**Crystals of space group R-3m screened for mean nearest-neighbour distance**

This section searches 10 crystals of space group R-3m for a mean nearest-neighbour distance of 2.313 Å, within 0.030 Å. Calculations are done individually with UPET 0.3.1, using PET-OMat-S.

Known values of the mean atomic mass for all candidates are given in the following table.

| candidate | mean atomic mass (u) |
|---|---|
| ZrHfO4 | 55.6 |
| LiNbN2 | 32.0 |
| MnRu3 | 89.5 |
| Mg3ZnTe4 | 81.1 |
| NaCrO2 | 26.7 |
| KBiO2 | 70.0 |
| Hf3Si3N8 | 52.3 |
| CaPbTe2 | 125.6 |
| Zr2CN | 52.1 |
| TiNbAl2Ru4 | 74.9 |

Among crystals of space group R-3m, a higher mean atomic mass has mostly been found together with a larger mean nearest-neighbour distance in earlier results. This trend is used to select candidates.

Mg3ZnTe4 is calculated first and gives 2.957 Å. Above target. Next is NaCrO2, with a lower mean atomic mass (26.7 u). Result: 2.136 Å. A straight line through the last two results puts the target at a mean atomic mass of about 38.4 u. Of the remaining candidates, LiNbN2 comes nearest (32.0 u), and it gives 2.162 Å. Since the value is below the target, Zr2CN is chosen next for its higher mean atomic mass of 52.1 u. It yields 2.324 Å. The crystal therefore matches the target, and no further candidates are needed.